Among 8 crystals that contain hafnium, one with a transverse speed of sound of 1.434 km/s, within 0.030 km/s, is sought. The transverse speed of sound is calculated for one candidate at a time at the rSCAN level with VASP 6.6.1. The following table lists the candidates together with their mean nearest-neighbour distance, taken from earlier calculations.

| candidate | structure | mean nearest-neighbour distance (Å) |
|---|---|---|
| HfPt | CsCl type | 2.8648 |
| HfPtGe | half-Heusler | 2.6537 |
| HfSiC2 | P3m1 | 1.9434 |
| HfPtSi | half-Heusler | 2.6250 |
| HfNF | half-Heusler | 2.2136 |
| HfN | rock salt | 2.2535 |
| HfRu | CsCl type | 2.7907 |
| HfPbO3 | cubic perovskite | 2.2278 |

Earlier results for crystals that contain hafnium show that a larger mean nearest-neighbour distance mostly goes with a lower transverse speed of sound, and this trend is used to guide the choice of candidates.

1. HfSiC2 is calculated first and gives 3.094 km/s.
2. The value exceeds the target, so a candidate with a larger mean nearest-neighbour distance is chosen. For HfRu (2.7907 Å), 2.787 km/s is obtained.
3. A larger mean nearest-neighbour distance is sought next because the value is too high, and HfPt, with a mean nearest-neighbour distance of 2.8648 Å, gives 1.445 km/s.

This crystal is therefore the one sought, and the search was ended after three runs.